The biaxial strain in the (0001) plane at which CdCl2 (R-3m) has the wanted minimum direct gap

Goal: find the biaxial strain in the (0001) plane at which CdCl2 (R-3m) has a minimum direct gap of 4.72 eV (±0.01 eV). All runs used HSE06 in PySCF. All structures had been relaxed with r2SCAN+D3(BJ) before these runs. Runs are only available at -1.5, -0.75, 0, +0.75 and +1.5 %.

The first run, at -1.5 %, gives 4.80 eV. The value from the first run, at the edge of the available settings, is too high. That leaves one direction only, and -0.75 % gives 4.79 eV. Right direction, but not far enough, so next is 0 %: 4.77 eV.

Drawing a straight line through the last two results gives about +1.87 %. At +1.5 %, the closest setting, the result is 4.63 eV. A linear estimate from the last two runs points to about +0.54 %, so I ran the nearest setting, +0.75 %: 4.72 eV. Close enough to 4.72 eV, so that ends the search after five runs.